## Finding the right pressure for the change in volume per atom of CoPd (R-3m)

For CoPd (R-3m), we want a change in volume per atom of -0.6 % (within 0.1 %) and ask which pressure gives it. Calculations with MEAM in LAMMPS were used to find out. Only the settings 1.5, 3, 4.5 and 6 GPa were possible for the runs.

We started at 3 GPa and got -1.1 %. This is lower than we want, and we need a second point to see which way to go. At 1.5 GPa we get -0.6 %. That lies within the tolerance of the target, so no more runs are needed.